Target: a longitudinal speed of sound of 4.6 km/s, within 0.1 km/s, among 10 crystals of space group P312 that contain oxygen. Each candidate is calculated separately with SevenNet-l3i5 in SevenNet. Earlier calculations give the mean nearest-neighbour distance of every candidate, listed below.

```json
[
  {"candidate": "SrBiSbO6", "mean nearest-neighbour distance (Å)": 2.10},
  {"candidate": "Zr3Hf3O2", "mean nearest-neighbour distance (Å)": 2.26},
  {"candidate": "Pb2Sb3AsO12", "mean nearest-neighbour distance (Å)": 2.03},
  {"candidate": "Pb2SbAs3O12", "mean nearest-neighbour distance (Å)": 1.97},
  {"candidate": "SrMnTeO6", "mean nearest-neighbour distance (Å)": 2.00},
  {"candidate": "LaTiBiO6", "mean nearest-neighbour distance (Å)": 2.06},
  {"candidate": "LaTiAsO6", "mean nearest-neighbour distance (Å)": 1.94},
  {"candidate": "PbSbAsO6", "mean nearest-neighbour distance (Å)": 1.98},
  {"candidate": "GaBiTeO6", "mean nearest-neighbour distance (Å)": 2.01},
  {"candidate": "SrMnWO6", "mean nearest-neighbour distance (Å)": 2.00}
]
```

The choice leans on earlier results for crystals of space group P312 that contain oxygen, where a larger mean nearest-neighbour distance has mostly meant a lower longitudinal speed of sound.

Candidate 1 is GaBiTeO6, with a longitudinal speed of sound of 5.4 km/s. That's too high, so next is a crystal with a larger mean nearest-neighbour distance: SrBiSbO6, at 2.10 Å. It gives 4.6 km/s. So this crystal is the one, and no further candidates need checking.